The task is to find, among 10 crystals that contain carbon, a crystal with a minimum optical phonon frequency of 160.20 cm⁻¹, give or take 6.00 cm⁻¹. We compute the candidates one by one with PBE in GPAW.

The table lists the volume per atom of each candidate from earlier calculations.

```
candidate	volume per atom (Å³)
Ta3NbC4 (Pm-3m)	11.22
Si2PbC3 (Imm2)	12.74
Si5C (P31m)	16.61
TiSiC2 (P3m1)	11.87
Si2GeC (Pmm2)	15.89
TaSiC2 (P3m1)	12.44
CsY2AsC (P4mm)	35.07
SrC2 (I4/mmm)	19.24
MgCO3 (R-3c)	9.64
Ca4TeCI2 (C2/m)	30.08
```

Among crystals that contain carbon, volume per atom and minimum optical phonon frequency mostly move in opposite directions: a larger volume per atom tends to mean a lower minimum optical phonon frequency. This guides our choice. We start with MgCO3, which gives 200.78 cm⁻¹. Since the result is too high, the next candidate has a larger volume per atom: Si2GeC, at 15.89 Å³, giving 156.55 cm⁻¹. That is the crystal we were after. The search ends.